Search of crystals of space group P2_1 for a wanted band gap

Here the task is to pick, out of 10 crystals of space group P2_1, one whose band gap is 2.63 eV, within 0.20 eV. Each candidate is run separately with PBEsol in VASP. Earlier calculations give the formation energy of every candidate, listed below.

| candidate | formation energy (eV/atom) |
|---|---|
| CaLiGeHO4 | -2.16 |
| AlPO4 | -2.73 |
| CaLiSiHO4 | -2.58 |
| ZrNbNO3 | -2.69 |
| CaLiSnHO4 | -2.01 |
| Pd4Si3Ge | -0.59 |
| FePdAs2Se2 | -0.41 |
| GeCO4 | -1.34 |
| SiGeAs2O | -0.54 |
| Ge4SnC | 0.29 |

The choice is guided by a trend seen in earlier results for crystals of space group P2_1: a higher formation energy mostly goes with a smaller band gap.

A first run on FePdAs2Se2 yields 0.29 eV. To bring the value up, CaLiSnHO4 is next, as its formation energy is lower (-2.01 eV/atom). The result is 2.62 eV. Close enough: this is the crystal that was wanted.